# Which of the crystals that contain molybdenum comes closest to the wanted longitudinal speed of sound

The goal is a crystal with a longitudinal speed of sound of 7.36 km/s, within 0.10 km/s, from among 13 crystals that contain molybdenum. Each candidate is computed separately using PET-MAD-S 1.6 in UPET 0.3.1. Listed below is the mean atomic mass, already available, for each candidate.

| candidate | structure | mean atomic mass (u) |
|---|---|---|
| MoPbO3 | cubic perovskite | 70.23 |
| Mo2SbP | P-6m2 | 86.16 |
| Ta2WMoCN | Pm | 111.28 |
| Ti2WMoSi4Ge4 | C2 | 64.87 |
| W3Mo2Si10 | Fmmm | 68.28 |
| TaMoSiC | R3m | 79.25 |
| ZrMoC2 | P4/mmm | 52.80 |
| W4Mo3 | Fmm2 | 146.17 |
| NbMo2 | I4/mmm | 94.94 |
| Cu2RuMo | P4/mmm | 81.03 |
| HfTiMo2S8 | C2/m | 56.23 |
| WMo | R-3m | 139.90 |
| Ti2NbMoC4 | P2/m | 41.58 |

The choice is guided by earlier results for crystals that contain molybdenum. In these, a higher mean atomic mass mostly accompanies a lower longitudinal speed of sound.

The first candidate is WMo. Its longitudinal speed of sound comes out as 4.28 km/s.

Since the value is too low, the search moves to a lower mean atomic mass. HfTiMo2S8, with 56.23 u, gives 4.57 km/s.

The result falls short of the target. The next candidate should have a lower mean atomic mass, and Ti2NbMoC4, at 41.58 u, is chosen. It yields 8.32 km/s.

By a linear estimate from the last two results, the target corresponds to a mean atomic mass near 45.33 u. ZrMoC2, with 52.80 u, is the closest remaining candidate and gives 7.43 km/s.

This crystal fulfils the condition. The search ends after four runs.